A surface energy of 1.901 J/m², within 0.100 J/m², is the target for a search among 14 films that contain titanium. The calculations use PBE in Quantum ESPRESSO, one candidate after another.

From earlier calculations, the candidates have the following values of mean nearest-neighbour distance:

| candidate | crystal structure | film | mean nearest-neighbour distance (Å) |
|---|---|---|---|
| TiRuO4(010) | Cmmm | 10.0 Å | 1.9236 |
| TiSnO4(100) | I-4m2 | 7.8 Å | 1.9294 |
| Hf3TiC2N2(110) | P4mm | 4.5 Å | 2.1543 |
| TiAlNi2(110) | Heusler | 4.2 Å | 2.4066 |
| Ti2Al3Cu(010) | Cm | 3.8 Å | 2.5268 |
| Ti3CN2(10-10) | P-3m1 | 5.2 Å | 1.9345 |
| MgTiCu2(110) | P4/mmm | 4.4 Å | 2.5271 |
| TiVO4(100) | Cmmm | 6.5 Å | 1.8317 |
| Ti3Al2Cu(001) | P2/m | 13.6 Å | 2.6832 |
| TiAl(10-10) | P-3m1 | 7.7 Å | 2.7504 |
| TiO2(100) | rutile | 7.0 Å | 1.8814 |
| TiSi2(001) | Fddd | 4.3 Å | 2.4781 |
| TiTaRu2(110) | P4/mmm | 4.4 Å | 2.5647 |
| TiMo5(100) | P2/m | 5.5 Å | 2.5311 |

The search is guided by a trend seen in earlier results for films that contain titanium: where the mean nearest-neighbour distance is larger, the surface energy is mostly higher as well.

The first candidate is TiRuO4(010), with a surface energy of 0.565 J/m².

Since the value lies below the target, TiAlNi2(110) is chosen next for its larger mean nearest-neighbour distance of 2.4066 Å. It yields 1.835 J/m².

This crystal meets the target of 1.901 J/m² within the tolerance and is the one that was looked for.